The substitution energy of point defects in crystals that contain oxygen: a targeted screening

Among 13 point defects in crystals that contain oxygen, we seek one whose substitution energy equals 2.111 eV within 0.300 eV, evaluating the candidates one after another with HSE06 in the unnamed plane-wave code. The table below gives the change in volume per atom of each candidate, taken from earlier calculations.

```
candidate  crystal structure                      defect  change in volume (%)
MgCu2O3                 Pmmn   C-doped, cell of 48 atoms                  0.28
LaAlO3                  R-3c  Ti-doped, cell of 40 atoms                  2.02
RuO2                P4_2/mnm  Pd-doped, cell of 24 atoms                  0.27
Ba3SnO                 Pm-3m  Ge-doped, cell of 35 atoms                 −0.69
La3SnO3                 C2/m   S-doped, cell of 28 atoms                  2.65
PbTiO3                  P4mm  Si-doped, cell of 40 atoms                  0.99
ScNbO4                  P2/c   Y-doped, cell of 24 atoms                  2.39
In2Si2O7                C2/m  Ti-doped, cell of 44 atoms                 −1.09
Ti3Pb2O8                C2/m  Ga-doped, cell of 26 atoms                 −1.66
MgSiO3                  Pnma   S-doped, cell of 40 atoms                  4.48
Sr3V2O8                 R-3m   S-doped, cell of 52 atoms                  2.98
Ca3InO                 Pm-3m  Cd-doped, cell of 35 atoms                 −0.32
InGaZnO4                 R3m  Cr-doped, cell of 28 atoms                 −2.40
```

Among point defects in crystals that contain oxygen, a larger change in volume per atom has mostly gone with a higher substitution energy in earlier results, which helped direct the search.

The search starts with Cr-doped InGaZnO4, for which the substitution energy is −1.431 eV. To raise the result, we choose a crystal with a larger change in volume per atom, C-doped MgCu2O3 at 0.28 %, which gives 6.131 eV. From the last two results, a linear estimate suggests a change in volume per atom of about −1.14 %. Among the remaining crystals, Ti-doped In2Si2O7 (−1.09 %) lies nearest and gives −3.494 eV. A straight line through the last two results puts the target at a change in volume per atom of about −0.29 %. Of the remaining candidates, Cd-doped Ca3InO comes closest (−0.32 %), and it gives 0.898 eV. Following a linear estimate of about −0.11 % for the change in volume per atom, we choose Pd-doped RuO2, the closest remaining candidate at 0.27 %, and obtain 2.125 eV. That places it within the tolerance, and the search concludes after five runs.